Finding a target Debye temperature among crystals of space group Imm2 that contain silicon

Among 12 crystals of space group Imm2 that contain silicon, I searched for one with a Debye temperature within 20.00 K of 315.77 K, calculating the candidates one at a time with MACE-MPA-0 in MACE. The table below lists the mean nearest-neighbour distance of each candidate, taken from earlier calculations.

```
candidate	mean nearest-neighbour distance (Å)
SiSn	2.5454
CoNiIrSi6	2.3420
Si2Ge3Sn	2.4520
Mg2Zn2SiSnO8	1.8961
Ba2Si3	2.7545
Co3PtRuSi10	2.3338
Zr3Si3N8	1.8133
ZrHfTiSiO8	1.8877
Si2GeSnO8	1.8152
Si2N2O	1.6750
CoNiMoSi6	2.3536
ZrSi4Ge4C	2.2765
```

For crystals of space group Imm2 that contain silicon, earlier results indicate that a larger mean nearest-neighbour distance mostly goes with a smaller value of Debye temperature, and I chose the candidates with this in mind.

My first calculation was for CoNiMoSi6. The result is 514.90 K. The result lies above the target, so the next candidate was Ba2Si3, with a larger mean nearest-neighbour distance of 2.7545 Å. Its result is 218.18 K. A straight line through the last two results puts the target at a mean nearest-neighbour distance of about 2.6226 Å. Of the remaining candidates, SiSn comes nearest, at 2.5454 Å. It gives 226.59 K. The result lies below the target, so the next candidate was Si2Ge3Sn, with a smaller mean nearest-neighbour distance of 2.4520 Å. Its result is 299.05 K. This is the crystal sought, with a value that matches 315.77 K within the tolerance.